### Finding the biaxial strain in the (0001) plane at which Mo2TeSe3 (P3m1) reaches a target effective hole mass

At which biaxial strain in the (0001) plane does the effective hole mass of Mo2TeSe3 (P3m1) reach 1.44 mₑ, within 0.02 mₑ? We answer this with rev-vdW-DF2 calculations in VASP. The available settings are -0.8, 0, +0.8 and +1.6 %. Runs at any other setting are not possible.

The first run, at +0.8 %, gives 1.15 mₑ. This lies below the target. A second run at -0.8 % shows the direction. It gives 1.43 mₑ. This meets the target. The search is over after two runs.